## Selecting from films with (010) faces a crystal of given ionisation energy

We seek, among 9 films with (010) faces, a crystal with an ionisation energy of 4.6 eV to within 0.1 eV. Each candidate is calculated in turn with PBEsol, using GPAW. All structures had first been relaxed with PBE, and the present calculations were carried out on these relaxed structures.

The band gap of each candidate is already known from earlier calculations and is listed in the following table.

| candidate | crystal structure | film | band gap (eV) |
|---|---|---|---|
| ZnCdHgTe3(010) | – | 9 Å, Te at the surface | 1.09 |
| Zr2SnO6(010) | – | 8 Å, Sn at the surface | 1.59 |
| Cd3TeSeS(010) | Imm2 | 4.4 Å | 1.60 |
| AlGa2InP4(010) | Cm | 4.0 Å | 1.99 |
| Zn2Cd2Hg2Te3S3(010) | – | 9 Å, S at the surface | 0.67 |
| Ge2Sb2Te5(010) | Cm | 12.2 Å | 0.52 |
| PbF2(010) | Pnma | 7.8 Å | 4.33 |
| MgTi2O5(010) | Cmcm | 9.8 Å | 2.48 |
| Zn3Be3Se2S4(010) | Cm | 16.8 Å | 2.81 |

Previous calculations on films with (010) faces indicate that the ionisation energy is mostly higher where the band gap is larger. This relation, limited to films with (010) faces, is used to choose the next candidate.

1. A first calculation, for PbF2(010), gives 6.5 eV.
2. The value is above the target, and the next candidate is therefore Cd3TeSeS(010), whose band gap of 1.60 eV is smaller. Its result is 5.5 eV.
3. This is too high, so a crystal with a smaller band gap comes next: Ge2Sb2Te5(010), whose band gap is 0.52 eV. It gives 4.5 eV.

That agrees with 4.6 eV within the tolerance, so this crystal is the one we were looking for.